The task is to find the biaxial strain in the (0001) plane at which the band gap of WS2 (R3m) reaches 0.77 eV, within 0.05 eV. We answer this with LDA calculations in ABINIT 10.8.3. Structure relaxation was done beforehand, using rev-vdW-DF2. The settings we are able to run are -2.4, -1.2, 0, +1.2 and +2.4 %, and no others.

Our starting point is 0 %, with a result of 0.94 eV.

Too high so far. To see which way the value moves, we try -1.2 % and get 0.98 eV.

That step went in the wrong direction. Going to the other side, at +2.4 %, we get 0.67 eV.

Drawing a straight line through the last two results, the target lies near +1.2 %. The nearest available setting, +1.2 %, gives 0.91 eV.

The search ends without a match. The results for +1.2 % and +2.4 %, which sit next to each other, bracket the target of 0.77 eV, yet both miss it by more than the tolerance. +2.4 % is closer, at 0.67 eV, and a linear estimate puts the target at about +1.9 %.